# Matching a chosen effective hole mass within a set of crystals of space group R3

We calculate the effective hole mass of 8 crystals of space group R3 with r2SCAN in GPAW 26.7.0, one candidate at a time, until one comes within 0.060 mₑ of 0.565 mₑ. Earlier calculations give the band gap of all candidates, collected in the following table.

| candidate | band gap (eV) |
|---|---|
| Si3Sn3N8 | 2.0 |
| MgCdSn2O6 | 2.4 |
| Si5Ge2PbC4 | 0.3 |
| Lu3Al4InO12 | 3.9 |
| MgCdGeSnO6 | 2.3 |
| Al2GaInS6 | 2.2 |
| Si5SnC6 | 2.8 |
| Ag6AsPS6 | 1.4 |

Among crystals of space group R3, a larger band gap has mostly gone with a larger effective hole mass in earlier results, and the search uses this to choose candidates. For Lu3Al4InO12, the first candidate, we get 1.956 mₑ. The result is above the target. Next is Si3Sn3N8, whose band gap is smaller at 2.0 eV, and it comes out at 1.759 mₑ. Above target. Going to a smaller band gap, we calculate Si5Ge2PbC4 (0.3 eV) and get 0.392 mₑ. We need to go up, so we try Ag6AsPS6, whose band gap of 1.4 eV is larger. The calculation gives 0.565 mₑ. This crystal meets the target within the tolerance. The search took four runs in total.